The task is to find the share of Si replaced by Bi that brings the density of Si (Pm-3m) to 2.79 g/cm³, within 0.40 g/cm³, using PBEsol in VASP 6.6.1. Here the choice is fixed in advance: a run is possible at 0, 25, 62.5, 87.5 and 100 % and at no other setting.

First we try 25 %, which gives 5.97 g/cm³. Higher than we want. A single run can't show the direction, so we take 0 % next and get 2.94 g/cm³. Here the result is inside the tolerance, and the search is done after two runs.